The task was to find the share of Se replaced by Te at which the density of In2SeS (R3m) reached 5.149 g/cm³, within 0.010 g/cm³. This was answered with calculations using PET-MAD-S 1.6+D3(BJ) in UPET 0.3.1. Calculations were possible only at 0, 33.3, 66.7 and 100 %, so the search was restricted to these settings.

We started at 66.7 %, which gave 5.212 g/cm³.

This came out too high, but one run alone did not show the direction, so a second run followed at 33.3 %, giving 5.144 g/cm³.

That result was close enough to 5.149 g/cm³, so the search stopped after two runs.